I want the biaxial strain in the (0001) plane that brings the band gap of SiSn (P-6m2) to 0.239 eV, within 0.007 eV, and I find it through r2SCAN calculations in VASP. The workflow only runs at a fixed set of settings, so I can choose among -2.4, -1.6, -0.8 and 0 % and no other values.

The run at 0 % comes first and gives 0.372 eV. Because the first run, at the end of the range, gave a value that was too high, I could only move in one direction. I chose -0.8 % and obtained 0.364 eV.

The direction was right, but the step fell short, so the next run is at -1.6 %. It yields 0.305 eV. A straight line through the last two runs reaches the target at about -2.49 %. The nearest available setting is -2.4 %, which gives 0.236 eV. With that, the target is met and no further runs are needed.